Using PBE+D3(BJ) in the unnamed code, we search for the biaxial strain in the (100) plane that gives ZrHfS4 (P2/m) an in-plane stress of 1.428 GPa, within 0.300 GPa. The settings available for the runs were -2, -1, +1 and +2 %, and no others.

Starting with -2 %, we get -3.533 GPa.

The value so far is too low. Since more stretching needs more tensile stress, the next setting should lie on the side that corrects this, so we try -1 %, which gives -1.699 GPa.

Going by a straight line through the last two runs, the target lies at about +0.7 %. So the next run is at +1 %, the nearest possible setting, which gives 1.576 GPa.

That is close enough to the target of 1.428 GPa, and the search stops after three runs.